The question addressed is which of 13 crystals of space group P2_1 has a minimum direct gap of 1.1 eV, within 0.1 eV. The minimum direct gap is calculated one candidate at a time with LDA in GPAW. Before the values were calculated, the structures were relaxed with PBEsol.

Each candidate is listed below with its mean atomic mass, which was known beforehand.

```
candidate,mean atomic mass (u)
TiNbNO3,33.8
Cs2HgI4,139.1
SiGeO4,27.5
Al2GaInSbAs3,73.1
WMoO6,47.0
HfNbNO3,55.6
SiCO4,17.3
Co2SbAsSe2,78.7
YTaO4,55.6
ScTaO4,48.3
WMoS6,59.0
Cs2HgCl4,86.9
ZrNbNO3,41.0
```

Among crystals of space group P2_1, a higher mean atomic mass has mostly been found together with a smaller minimum direct gap in earlier results. The choice of the next candidate is guided by this.

A first calculation was made for ZrNbNO3, giving 2.6 eV. The last result lies above the target, which points to a crystal with a higher mean atomic mass. Co2SbAsSe2, at 78.7 u, produces 0.6 eV. According to a straight line through the last two results, a mean atomic mass of about 69.3 u is needed. The nearest remaining candidate, Al2GaInSbAs3 (73.1 u), gave 0.5 eV. Contrary to the rule of thumb, Al2GaInSbAs3 gave a value further from the target, which shows that the mean atomic mass does not decide the matter alone. The search was then continued. To bring the result up, a candidate with a lower mean atomic mass is needed. The next calculation is for WMoS6, with a mean atomic mass of 59.0 u, and gives 1.1 eV. With this result, the crystal sought is identified, and the search is stopped.